This section searches 11 crystals of space group R3m for one with a minimum optical phonon frequency of 31 cm⁻¹, to within 2 cm⁻¹. Candidates are calculated one at a time with PBE in VASP. Earlier calculations provide the volume per atom of each candidate, and the table below summarises them.

```
candidate     volume per atom (Å³)
LiInTe2                     33.806
GaAlAs2                     23.666
GaInN2                      13.912
Al2Ga3Sb3As2                27.315
GeSnTeSe                    28.331
PbTiO3                      12.932
In5As4P                     28.980
NaAsSeS                     22.069
LaScSb2O6                   18.420
Al4AsP3                     21.498
Mg2SeS                      24.911
```

The choice was guided by a trend seen in earlier results for crystals of space group R3m, namely that a larger volume per atom mostly comes with a lower minimum optical phonon frequency.

As a starting point, Al2Ga3Sb3As2 is calculated, giving a minimum optical phonon frequency of 35 cm⁻¹.

Since the result lies above the target, the next candidate should have a larger volume per atom. This is GeSnTeSe, with 28.331 Å³, and its calculation gives 59 cm⁻¹.

With GeSnTeSe, the result moved in the direction opposite to the one suggested by the volume per atom. The rule of thumb is thus only approximate, and the search proceeds. Since the result lies above the target, the next candidate should have a larger volume per atom. This is LiInTe2, with 33.806 Å³, and its calculation gives 31 cm⁻¹.

This crystal is therefore the one that was sought, found after three runs.